### Zn2GeSnO6 (R3): setting the band gap with the biaxial strain in the (0001) plane

The question here is at which biaxial strain in the (0001) plane the band gap of Zn2GeSnO6 (R3) reaches 3.092 eV, within 0.010 eV. We answer it with HSE06@PBE calculations in GPAW 26.7.0. The atomic positions and cell shapes were relaxed in advance, using PBE. The available settings are limited to -4.5, -3, -1.5 and 0 %.

Our first try is at -1.5 %, which gives 2.983 eV. The result falls short of the target, but one point alone gives no direction. A second run at 0 % yields 2.846 eV. From a straight line through the previous two runs, the estimate is about -2.7 %. The next run is at -3 %, as near to it as we can get, giving 3.068 eV. The change helped but fell short, so we continue in the same direction to -4.5 %, which yields 3.095 eV. This is close enough to the target, and no further runs are needed.